Finding the strain along [100] under uniaxial stress at which LiBeAs (P4/nmm) reaches a target volume per atom

For LiBeAs (P4/nmm), the aim is to find the strain along [100] under uniaxial stress at which the volume per atom comes to 14.573 Å³, within 0.020 Å³, using PET-OMat-S calculations in UPET. Within this work, runs are possible at -2, -1, 0, +1 and +2 % and at no other settings.

First, 0 % is tried, giving 14.470 Å³.

It is known that stretching a crystal usually gives it more volume. With the present value too low, the next run therefore uses +1 %, which yields 14.572 Å³.

With this value inside the tolerance, the search is complete after two runs.